What we want is the biaxial strain in the (001) plane at which BaTiO3 (cubic perovskite) has a density of 6.24 g/cm³, give or take 0.01 g/cm³. To find it, we run r2SCAN calculations in VASP. Before guessing, remember that the setting can only be -2.4, -1.6, -0.8 and 0 %, because those are the runs we are able to do.

We start at 0 % and get 6.06 g/cm³.

Here is the reasoning. The value is too low, and stretching a crystal usually lowers its density. Following that, we pick −0.8 % and get 6.12 g/cm³.

Put a straight line through the last two results and it crosses the target around −2.40 %. The closest setting on offer is −2.4 %, which gives 6.25 g/cm³.

So we are within the tolerance of the target and can stop here.

Now lining up the runs in the order they were made gives the following table.

| strain (%) | density (g/cm³) |
|---|---|
| 0 | 6.06 |
| −0.8 | 6.12 |
| −2.4 | 6.25 |